**Finding the biaxial strain in the (001) plane at which CdCu2GeTe4 (I-4) has the desired volume per atom**

Calculations with PBEsol, run in SIESTA 5.4.2, are used to find the biaxial strain in the (001) plane that gives CdCu2GeTe4 (I-4) a volume per atom of 27.636 Å³ within 0.050 Å³. Only the settings -4.5, -3, -1.5 and 0 % are available for runs.

A first run is made at 0 %. It gives 28.286 Å³.
It is known that stretching a crystal usually gives it more volume. With the current value too high, this points to −3 % as the next setting, which gives 27.663 Å³.
The result lies within the tolerance of the target value, so the search is complete after two runs.